### Matching a required elastic constant C44 within crystals that contain carbon

Candidates: 11 crystals that contain carbon. The elastic constant C44 of each is calculated in turn with PET-MAD-S 1.6 in UPET 0.3.1 until one reaches 140.16 GPa within 4.00 GPa.

Known formation energies of the candidates, from earlier calculations, are as follows.

```
candidate  structure  formation energy (eV/atom)
TaMoC2        P4/mmm                      -0.310
LaB2C2        P4/mbm                      -0.569
Li4Cd2CS2     P4/mmm                      -0.361
GePb5C2          R3m                       0.795
ZrNbC2        P4/mmm                      -0.855
Ta2NbSiC4       P3m1                      -0.108
Nb2SiC          R-3m                      -0.524
K2Sn2CS         P3m1                       0.031
NbAlC            R3m                      -0.301
SnPbC2          P3m1                       1.092
Cs4PdPtC4      P-3m1                      -0.151
```

Earlier results for crystals that contain carbon show that a higher formation energy mostly goes with a lower elastic constant C44. This guides the choice among crystals that contain carbon.

The first candidate is Nb2SiC, with an elastic constant C44 of 100.15 GPa. The last value is too low. Moving to a lower formation energy, the next candidate is ZrNbC2, with -0.855 eV/atom. It gives 140.04 GPa. The target of 140.16 GPa is met by this crystal, and the search stops here.